The question was which of 10 crystals that contain aluminium has a Young's modulus of 111.13 GPa, to within 2.00 GPa. I calculated the Young's modulus for one candidate at a time with LDA in CP2K 2026.2.

Here are the volumes per atom of the candidates, as known from previous calculations:

```
candidate     structure  volume per atom (Å³)
Al4Sb3As           P3m1                  26.8
AlIn2Bi3           P3m1                  34.6
AlIn2SbAs2         P3m1                  27.8
AlGaSbAs           Pmm2                  25.1
Al4SbAs3           P3m1                  23.8
ZnAl2SiAs4        I-42m                  21.6
La3Al        Cu3Au type                  29.3
Al2GaSb2As           Cm                  26.1
CaAl2       cubic Laves                  20.1
AlNO4               I-4                  10.4
```

I chose candidates with one trend in mind: in earlier results for crystals that contain aluminium, those with a larger volume per atom tend to have a lower Young's modulus. I started with AlGaSbAs, which came out at 93.66 GPa. Being below the target, this pointed towards a smaller volume per atom, so I took CaAl2 next, with a volume per atom of 20.1 Å³, and got 110.01 GPa. This crystal fits the target, so no further candidates needed checking.